Here is our question. At which biaxial strain in the (001) plane does the minimum direct gap of PtS (P4_2/mmc) reach 0.28 eV, within 0.01 eV? We answer it with LDA calculations in SIESTA. Only the following settings can be chosen for a run: -1.5, -0.75, 0, +0.75 and +1.5 %.

The first run is at +1.5 %. It gives 0.37 eV. The first run sat at one end of the range of settings, and its result came out too high. That leaves settings on one side only. The next run, at 0 %, gives 0.33 eV.

A straight line through the two latest points crosses the target at roughly −1.88 %. So we go to −1.5 %, the nearest setting. This gives 0.28 eV. That is what we wanted. The target of 0.28 eV is reached within the tolerance, and the search ends after three runs.

Let us gather all the runs in one place. The table below shows them in the order they were made.

| strain (%) | minimum direct gap (eV) |
|---|---|
| 1.5 | 0.37 |
| 0 | 0.33 |
| −1.5 | 0.28 |